A target cohesive energy among crystals with the wurtzite structure

Using VASP 6.6.1 with r2SCAN, we calculate the cohesive energy of 9 crystals with the wurtzite structure one at a time until one comes within 0.080 eV/atom of 4.207 eV/atom. The geometries were taken from an earlier relaxation carried out with HSE06. Below we list the mean atomic mass, which is already available for all candidates.

```
candidate,mean atomic mass (u)
SiGe,50
ZnO,41
MgO,20
SiC,20
MgS,28
BP,21
ZnS,49
MgTe,76
BAs,43
```

Earlier work on crystals with the wurtzite structure suggests a helpful rule for them: where the mean atomic mass is higher, the cohesive energy is mostly lower. This guides the choice. The first candidate is SiC, with a cohesive energy of 6.430 eV/atom. Since the result is above the target, the next candidate should have a higher mean atomic mass. We pick SiGe (50 u), which gives 4.243 eV/atom. This is the crystal we were looking for, so the search stops here.